We require the pressure that brings the lattice parameter c of AlB2N3 (Fmm2) to 4.7040 Å (tolerance 0.0010 Å). Runs were made with Quantum ESPRESSO 7.5 at the rVV10 level. For this study, calculations are possible at 0, 1, 2 and 3 GPa and at no other setting.

Starting at 3 GPa, the value obtained is 4.6911 Å. It is known that pressure usually shortens the lattice parameters. As the present value is too low, the next run uses 1 GPa, which returns 4.7040 Å. The value falls within tolerance, which concludes the search after two runs.